### The volume per atom of CdFe4PbB4 (Cmmm) as a function of pressure

For CdFe4PbB4 (Cmmm), which pressure brings the volume per atom to 10.60 Å³, give or take 0.05 Å³? We find out by running PBE in VASP. In this set of calculations, runs are possible at 0, 4, 8 and 16 GPa and nowhere in between.

We start at 0 GPa and get 11.19 Å³. We are too high at the moment. Recall that pressure lowers the volume per atom. Following that, we try 8 GPa next, which gives 10.57 Å³. This lands close enough to 10.60 Å³, and we stop.